We seek, among 15 crystals that contain silicon, one with a longitudinal speed of sound of 4.377 km/s (tolerance 0.100 km/s). Candidates are calculated one by one with MACE-MPA-0 in MACE.

The mean atomic mass, already known for each candidate, is listed below.

```
candidate,structure,mean atomic mass (u)
VSi2B,R3m,29.5
YScSi2O7,C2/m,27.5
Si2N2O,Imm2,20.0
TaSiC2,P-4m2,58.3
WSiC2,Pmn2_1,59.0
NiPtSi,Pm,94.0
Cu2HgSiTe3Se,Cm,102.2
HfSi2SnO8,Pm,40.1
Si5Ge4C,R3m,44.3
SiSn3O8,R-3,42.7
Si3Ge2SnC2,P3m1,46.5
Co8Si7Ge,R3,46.3
Co2NiIrSi8,C2/m,49.5
SrTiRu2Si2,P4mm,65.6
ZrPtSiGe,Pmm2,96.8
```

For crystals that contain silicon, earlier results show the longitudinal speed of sound is mostly lower where the mean atomic mass is higher. That points the way.

Candidate 1 is VSi2B, with a longitudinal speed of sound of 6.944 km/s. The result is too high, so a crystal with a higher mean atomic mass comes next: SrTiRu2Si2, with a mean atomic mass of 65.6 u. It gives 4.430 km/s. That matches the target within the tolerance, and the search is complete after two runs.